### Finding a match in transverse speed of sound among crystals that contain oxygen

The goal is to find, among 14 crystals that contain oxygen, a crystal whose transverse speed of sound is 1.789 km/s to within 0.100 km/s. The transverse speed of sound was computed with LDA in VASP, candidate by candidate.

The mean atomic mass is already known for every candidate:

```
candidate	structure	mean atomic mass (u)
LuYO3	P3m1	62.4
BaTiO3	cubic perovskite	46.6
BaSrHf2O6	Fm-3m	67.8
SrCaTi2O6	Fm-3m	31.9
YSc2InO6	R3	39.0
V4N3O	Pm-3m	32.7
Li2O	antifluorite	10.0
LiHf2BiO6	Fm-3m	66.9
Au4S3O3	C2	93.2
BaSrZrTiO6	F-43m	46.0
Ba2ZrPbO6	P4/mmm	66.9
LuGaO3	R3c	58.5
LuAl2GaO6	R3	39.5
HfGeO4	Cmmm	52.5
```

The earlier results for crystals that contain oxygen point to a trend: a higher mean atomic mass mostly goes along with a lower transverse speed of sound. That's what guides the choice here.

The first candidate is LuGaO3, and its transverse speed of sound comes out at 2.847 km/s. That's above the target. Next is BaSrHf2O6, whose mean atomic mass is higher at 67.8 u, and it gives 3.716 km/s. BaSrHf2O6 went in the opposite direction to what the mean atomic mass suggested, so the mean atomic mass is only a rough guide. Since the result is above the target, I picked a crystal with a higher mean atomic mass, Au4S3O3 with 93.2 u, and got 1.727 km/s. This crystal fits 1.789 km/s, which means the search is over after three runs.